Calculations with PET-OMat-S in UPET were used to find at which share of S replaced by Se the Debye temperature of Na3BS3 (C2/c) came to 212.07 K, within 0.90 K. At no setting other than 33.3, 66.7, 83.3 and 100 % was a run possible.

Starting at 83.3 %, the calculation returned 213.88 K.
The value lay above the target. Since a single run gave no direction, a second was made at 66.7 %, giving 215.16 K.
That step had been in the wrong direction, and the search turned to 100 %, where the result was 211.67 K.
This met the tolerance, and the search stopped after three runs.